## The maximum zone-centre phonon frequency without LO shift of crystals that contain phosphorus and the search for a wanted value

The aim of this search is to find which of 11 crystals that contain phosphorus has a maximum zone-centre phonon frequency without LO shift of 473.1 cm⁻¹, within 8.0 cm⁻¹. The maximum zone-centre phonon frequency without LO shift is calculated with PET-OMat-S in UPET 0.3.1 for one candidate at a time.

The mean atomic mass of every candidate is already known and is listed in the following table.

```
candidate            mean atomic mass (u)
AlGa2In2P5 (I-4m2)                  55.09
GaIn4P5 (Imm2)                      68.39
HgSiPN (P3m1)                       68.41
PdP2 (C2/c)                         56.12
Ti2V2Si4As3P (I4mm)                 47.14
Ti3P2S3 (P-62m)                     37.72
Nb3P2C (R32)                        58.78
Au3PTe4 (I-42m)                    141.54
Al5GaP5N (Cm)                       31.13
CrFeNi2P2 (P-62m)                   47.86
MgHgPBr (R3m)                       83.94
```

Earlier results for crystals that contain phosphorus indicate that a higher mean atomic mass mostly goes together with a lower maximum zone-centre phonon frequency without LO shift. The choice of candidates was based on this.

The search begins with GaIn4P5, for which the calculation gives 337.9 cm⁻¹. With the result too low, Ti2V2Si4As3P is chosen next for its lower mean atomic mass of 47.14 u. It gives 474.8 cm⁻¹. Since this lies within the tolerance, the crystal in question is the one sought, and the search stops after two runs.